We wish to know the biaxial strain in the (100) plane at which the strain normal to the plane of LaZnPO (P4/nmm) comes to 0.49 %, give or take 0.05 %. Calculations with PBE, carried out in VASP, will settle the question. The settings at which a run can be made are -1, -0.5, +0.5 and +1 %, and none besides.

Starting at +1 %, the result is -0.46 %. As the current value is too low and a crystal that is stretched in a plane usually gets thinner across it, the search moves to +0.5 %. This gives -0.23 %.

A linear estimate from the last two runs puts the target at roughly -1.07 %. The nearest setting we can use is -1 %, and there the result is 0.50 %. The value is now close enough to 0.49 %, and no further runs are needed.